The question is at which biaxial strain in the (0001) plane the mean nearest-neighbour distance of TaWMo2Se8 (P-6m2) reaches 2.5517 Å, within 0.0020 Å. We answer it with rev-vdW-DF2 calculations in VASP. The available runs are at -3, -1.5, 0, +1.5 and +3 % only.

We start at 0 % and get 2.5577 Å.
So far the result is too high. The physics helps here: stretching a crystal usually moves its atoms apart. Following that, we run -3 % and obtain 2.5396 Å.
A linear estimate through the last two runs points to about -1.0 %. We run the nearest setting, -1.5 %, and obtain 2.5482 Å.
-1.5 % and 0 % are neighbouring settings, and the target of 2.5517 Å lies between their results. Neither result is within the tolerance, though. The closer one is -1.5 %, at 2.5482 Å. A straight line between the two results reaches 2.5517 Å at about -0.9 %.